Search over 13 crystals of space group P-3m1 that contain molybdenum for a Fermi velocity of 7.804 ×10⁵ m/s within 0.200 ×10⁵ m/s. Method: LDA in Quantum ESPRESSO 7.5, one candidate per run. The table lists the volume per atom of every candidate, as known from earlier calculations.

| candidate | volume per atom (Å³) |
|---|---|
| TiMoN2 | 9.413 |
| WMo2 | 15.171 |
| RuMo | 14.137 |
| FeMoP2 | 12.557 |
| HfMoN2 | 10.464 |
| TaMoN2 | 10.009 |
| VMoC2 | 9.538 |
| WMoC2 | 10.156 |
| NbMo2 | 15.687 |
| TiMoC2 | 10.270 |
| TaMoC2 | 10.671 |
| ReMoP2 | 13.807 |
| HfMoP2 | 15.318 |

Guide: for crystals of space group P-3m1 that contain molybdenum, earlier results show a higher Fermi velocity mostly where the volume per atom is larger.

The first run, for HfMoP2, gives 4.097 ×10⁵ m/s. Too low. Next is NbMo2, whose volume per atom is larger (15.687 Å³). Result: 7.744 ×10⁵ m/s. The result meets 7.804 ×10⁵ m/s within the tolerance, and this crystal is the one looked for.